# Selecting among crystals that contain sulfur by minimum direct gap

The aim was to identify which of 14 crystals that contain sulfur had a minimum direct gap of 1.50 eV within 0.10 eV. Candidates were calculated one after the other with r2SCAN in VASP 6.6.1. All calculations used structures previously relaxed with PBE. The table below gives the known mean atomic mass of each candidate.

<table>
<tr><th>candidate</th><th>structure</th><th>mean atomic mass (u)</th></tr>
<tr><td>BaHfS3</td><td>P6_3/mmc</td><td>82</td></tr>
<tr><td>Pb3TeSeS</td><td>Imm2</td><td>143</td></tr>
<tr><td>Pb7Se3S4</td><td>R3m</td><td>130</td></tr>
<tr><td>Zn3TeSeS</td><td>Imm2</td><td>72</td></tr>
<tr><td>BaSeS</td><td>Cc</td><td>83</td></tr>
<tr><td>K3NaLi4S4</td><td>P-43m</td><td>25</td></tr>
<tr><td>NaInSO</td><td>Pmm2</td><td>46</td></tr>
<tr><td>Zn3HgSe2S2</td><td>Pmm2</td><td>77</td></tr>
<tr><td>Rb2Al2SO3</td><td>R-3m</td><td>38</td></tr>
<tr><td>ZnCd5SeS5</td><td>P3m1</td><td>72</td></tr>
<tr><td>KSbS2</td><td>C2/c</td><td>56</td></tr>
<tr><td>Ga2CdS4</td><td>I-4</td><td>54</td></tr>
<tr><td>Cd2SeS</td><td>Cm</td><td>84</td></tr>
<tr><td>Mg4Al6SO12</td><td>I-43m</td><td>21</td></tr>
</table>

Candidates were chosen according to earlier findings for crystals that contain sulfur, in which a higher mean atomic mass mostly accompanied a smaller minimum direct gap.

1. The calculation for Mg4Al6SO12, the first candidate, yielded 4.64 eV.
2. To lower the result, we selected Pb7Se3S4, whose mean atomic mass of 130 u was higher, and obtained 0.72 eV.
3. Since the value fell short of the target, the next candidate was chosen with a lower mean atomic mass. The calculation for BaSeS (83 u) yielded 1.45 eV.

This crystal was accordingly the one sought, and no further candidates were examined after three runs.